I want the thickness of a film with (10-10) faces at which LiC6 (P6/mmm) has a work function of 5.53 eV, to within 0.01 eV. The runs are PBEsol calculations in GPAW 26.7.0. Runs are possible at 3.7, 7.5, 11.2 and 14.9 Å only, so I have to work with those points.

First run at 7.5 Å: 5.59 eV.

The value is above the target, but one point is not enough to know which way to go. At 11.2 Å I get 5.53 eV.

That is within the tolerance, so I stop here after two runs.